The aim here is to find the biaxial strain in the (001) plane at which the density of VWN2 (Pmm2) comes to 11.09 g/cm³, within 0.01 g/cm³. Each step is a SevenNet-l3i5 calculation run in SevenNet. Since calculations could be done at 0, +0.8, +1.6 and +2.4 % only, the question must be answered among these values.

A first calculation at +0.8 % yields 11.19 g/cm³. With the value too high, the relevant fact is that stretching a crystal usually lowers its density. Accordingly the next run uses +1.6 %, giving 11.10 g/cm³. We have thus reached 11.09 g/cm³ within the tolerance, and the search finishes here.